**Which biaxial strain in the (001) plane brings the mean nearest-neighbour distance of Ni7IrSi6Ge2 (Pm) to a set value**

The question is which biaxial strain in the (001) plane gives Ni7IrSi6Ge2 (Pm) a mean nearest-neighbour distance of 2.3361 Å, to within 0.0009 Å, and it is answered by PBE calculations in the unnamed plane-wave code. Here the available settings are 0, +1, +2 and +3 %, and results exist for no others.

The search opens with a run at +2 %, which gives 2.3310 Å.

As the value we have is too low, we use the fact that stretching a crystal usually moves its atoms apart to decide where to go next. This points to +3 %, for which the calculation gives 2.3364 Å. Since this lies within the tolerance of the target value, we stop here, having made two runs in total.